Here's a search for the pressure at which GeO2 (rutile) has a band gap of 1.69 eV (tolerance 0.02 eV). All runs are WC, done in FLEUR MaX-R8.1. The structures themselves come from an earlier relaxation with PBEsol, not with the method used here. We can only run at 0, 3, 6 and 9 GPa, which means the closest match among those is the best we can report.

At 0 GPa, the first calculation comes out at 1.54 eV.

That first value was too low, and because it came from the setting at the edge of the range, there's just one direction left to try. 6 GPa came next and gave 1.84 eV.

Drawing a straight line through the last two results puts the target at roughly 3.0 GPa. The closest available setting, 3 GPa, gives 1.69 eV.

That's within the tolerance, so the search is done.

For reference, this table lists every run from above in the order they were done.

```
pressure (GPa),band gap (eV)
0,1.54
6,1.84
3,1.69
```